The question here was which of the 12 germanium-doped crystals reaches a maximum gap near the Fermi level of 3.31 eV to within 0.10 eV. I used GFN1-xTB in tblite 0.8.0 and calculated the candidates one after the other. The following table shows the distance to the site's neighbours of the candidates, as known from earlier calculations.

| candidate | crystal structure | defect | mean distance to neighbours (Å) |
|---|---|---|---|
| Si3SnC4 | P3m1 | Ge-doped, cell of 32 atoms | 2.00 |
| C | diamond | Ge-doped, cell of 54 atoms | 1.79 |
| GaB5As6 | Cm | Ge-doped, cell of 36 atoms | 2.07 |
| SiN2 | Pa-3 | Ge-doped, cell of 24 atoms | 2.05 |
| Si5SnC6 | P31m | Ge-doped, cell of 36 atoms | 2.02 |
| BAs | zinc blende | Ge-doped, cell of 32 atoms | 2.07 |
| B5As2P3 | Imm2 | Ge-doped, cell of 30 atoms | 2.06 |
| Si4SnC5 | R3m | Ge-doped, cell of 30 atoms | 2.01 |
| SiC7 | P-43m | Ge-doped, cell of 32 atoms | 1.99 |
| B3AsP2 | Pmm2 | Ge-doped, cell of 24 atoms | 2.35 |
| B3As2P | Imm2 | Ge-doped, cell of 30 atoms | 2.06 |
| BP | Imm2 | Ge-doped, −1.2% biaxial strain in the (110) plane, cell of 32 atoms | 2.04 |

Among germanium-doped crystals, a larger distance to the site's neighbours mostly goes with a smaller maximum gap near the Fermi level, according to earlier results. This helped me decide which candidate to try. The first candidate I calculated was Ge-doped GaB5As6, and its maximum gap near the Fermi level came out as 0.59 eV. This was too low, so I chose a crystal with a smaller distance to the site's neighbours next: Ge-doped C, whose distance to the site's neighbours is 1.79 Å. It gave 5.56 eV. Because the result was too high, I looked for a larger distance to the site's neighbours and chose Ge-doped SiC7 at 1.99 Å. I got 3.25 eV. This crystal is the one I was looking for, so the search ended there.